From a pool of 11 crystals that contain lead, one candidate at a time is calculated with r2SCAN in VASP, with the goal of finding a formation energy of −0.7084 eV/atom to within 0.0800 eV/atom. The candidates and their known values of the mean atomic mass are given in the following table.

| candidate | structure | mean atomic mass (u) |
|---|---|---|
| CsPbI3 | Cmcm | 144.2 |
| Pb4Bi2O | I4/mmm | 180.4 |
| Pb4Te2SeS | Pmmm | 149.4 |
| LaCeCd3Pb3 | P-4m2 | 154.7 |
| TiNbPb2O6 | Pmm2 | 65.1 |
| SrTi2PbO6 | P-6m2 | 48.7 |
| Pb5Se3S2 | R-3m | 133.7 |
| SiPbO4 | F-43m | 49.9 |
| TlPbI3 | cubic perovskite | 158.5 |
| KPbCl3 | cubic perovskite | 70.5 |
| BaGe2PbO6 | Fm-3m | 58.6 |

The choice of candidates is guided by the observation, from earlier results for crystals that contain lead, that a higher mean atomic mass tends to coincide with a higher formation energy. The initial calculation, for Pb4Te2SeS, returns a formation energy of −0.5348 eV/atom. The result is above the target, so Pb5Se3S2, with a lower mean atomic mass of 133.7 u, is calculated next and gives −0.6970 eV/atom. The result agrees with −0.7084 eV/atom within the tolerance, so this crystal is the one sought.